Problem: which of 9 crystals of space group P-4 has an effective hole mass of 0.237 mₑ, within 0.020 mₑ? We calculate the effective hole mass one candidate at a time, with r2SCAN in VASP 6.6.1. Before starting, we collect the band gap of each candidate. These results come from earlier calculations and appear in the table below.

| candidate | band gap (eV) |
|---|---|
| Ti3Si5C8 | 1.319 |
| ZnGeAsP | 1.209 |
| MgGeSbAs | 0.860 |
| GaCuSeS | 0.924 |
| CuBSeS | 1.841 |
| MgGeAsP | 1.584 |
| AlCuSeS | 1.937 |
| ZnSnAsP | 0.760 |
| ZnSiAsP | 1.479 |

Earlier results give us a guide for crystals of space group P-4. The band gap and the effective hole mass mostly rise together in them. So a larger band gap points to a larger effective hole mass. First we take AlCuSeS. Its effective hole mass is 0.732 mₑ. The result exceeds the target. The next candidate should have a smaller band gap. We take MgGeAsP, whose band gap is 1.584 eV, and obtain 0.249 mₑ. The value matches the target within the tolerance. This crystal is the one sought, found after two runs.